At what biaxial strain in the (0001) plane does the density of SiC (wurtzite) come to 3.191 g/cm³, within 0.009 g/cm³? To find out, calculations were run with r2SCAN+D4 in VASP. Calculations are available only at the settings 0, +1, +2 and +3 %.

A first calculation at 0 % gives a value of 3.246 g/cm³. The value so far is too high. Since stretching a crystal usually lowers its density, the next run used +1 %, which gave 3.187 g/cm³. That result is within the tolerance, and the search is complete after two runs.